We seek the biaxial strain in the (0001) plane at which WTeSe (P6_3mc) has a density of 9.989 g/cm³. A deviation of 0.020 g/cm³ is accepted. The density is calculated with PET-OMat-S+D3(BJ), using UPET. Only the settings -1.5, -0.75, 0, +0.75 and +1.5 % can be computed. Values between them are not available.

The first setting is 0 %. It gives 9.790 g/cm³.

The current value is too low. We recall that stretching a crystal usually lowers its density. This points to −1.5 % as the next setting, and the calculation gives 9.994 g/cm³.

This lies within the tolerance of the target, so the search ends.

If we interpolate between the runs, exactly 9.989 g/cm³ corresponds to about −1.463 %.